### Screening crystals that contain tellurium for a target minimum optical phonon frequency

We look among 15 crystals that contain tellurium for one with a minimum optical phonon frequency of 44.1 cm⁻¹, within 3.0 cm⁻¹. The candidates are calculated one after the other with Stillinger-Weber, using LAMMPS.

The candidates, with their known mean atomic mass, are listed in the following table.

| candidate | structure | mean atomic mass (u) |
|---|---|---|
| Zn5Hg2Te6Se | Imm2 | 112.3 |
| CdHg2Te2S | P3m1 | 133.5 |
| Cd4Te2SeS | Pm | 102.0 |
| Cd5Te2Se2S | Imm2 | 100.7 |
| Hg6TeSe4S | P3m1 | 139.9 |
| Hg3TeSeS | P3m1 | 140.1 |
| Zn5HgTe6 | Cm | 107.8 |
| Hg4TeSe2S | P-42m | 140.0 |
| Zn3TeSeS | Cm | 72.5 |
| ZnCdTe2 | P-4m2 | 108.2 |
| Zn4TeSe3 | P-43m | 78.3 |
| Zn2HgTe3 | I-4m2 | 119.0 |
| Cd5Te3Se2 | I-4m2 | 110.3 |
| Zn3TeSe2 | Imm2 | 80.3 |
| Zn2TeSe | Pm | 84.3 |

Since earlier results for crystals that contain tellurium show the minimum optical phonon frequency mostly to be lower when the mean atomic mass is higher, the candidates are chosen with this in mind. The search begins with Zn5Hg2Te6Se, for which the calculation gives 29.8 cm⁻¹. The result is below the target. We therefore move to a lower mean atomic mass and take Cd5Te2Se2S (100.7 u), which gives 46.9 cm⁻¹. This crystal is therefore the one we were looking for, and no further candidates need checking.